The question was which of these 15 films with (010) faces has an ionisation energy of 4.850 eV, give or take 0.090 eV. I ran the candidates one by one with PBE in Quantum ESPRESSO.

Below is what earlier calculations give for the mean nearest-neighbour distance of each candidate.

```
candidate        crystal structure                    film  mean nearest-neighbour distance (Å)
VInO4(010)                    P2/c                  17.2 Å                               1.8308
Sc2TiSiO7(010)                  Cm                   4.4 Å                               1.7820
Al2InP2N(010)                    –  12 Å, N at the surface                               2.2332
YTaO4(010)                    P2/c                  16.6 Å                               1.9710
Sc2GeTe3Se(010)               Imm2                   8.8 Å                               2.7226
Sn2Pb3S5(010)                 C2/m                   8.4 Å                               2.6937
AlGaIn2N4(010)                  Cm                   6.7 Å                               1.9391
Pb3TeSe2(010)                 C2/m                  20.2 Å                               3.0269
Na2ZnGeO4(010)                C2/m                   4.5 Å                               1.9568
TaTlS3(010)                   Pnma                   3.5 Å                               2.4095
Ge2N2O(010)                 Cmc2_1                   8.8 Å                               1.7862
Nb2AsP(010)                   Imm2                   3.4 Å                               2.4515
TaNbO5(010)                     Cm                   5.8 Å                               1.8728
AlIn3P4(010)                    Cm                   6.2 Å                               2.4623
Bi4PClO4(010)                 C2/m                   3.9 Å                               2.2477
```

For films with (010) faces, earlier results show a clear trend. A larger mean nearest-neighbour distance usually means a lower ionisation energy. So I picked candidates with that in mind. First up was Ge2N2O(010). The result was 6.581 eV. That is too high, so I picked a crystal with a larger mean nearest-neighbour distance: Nb2AsP(010), at 2.4515 Å. It gave 4.864 eV. This one fits, so I stopped here.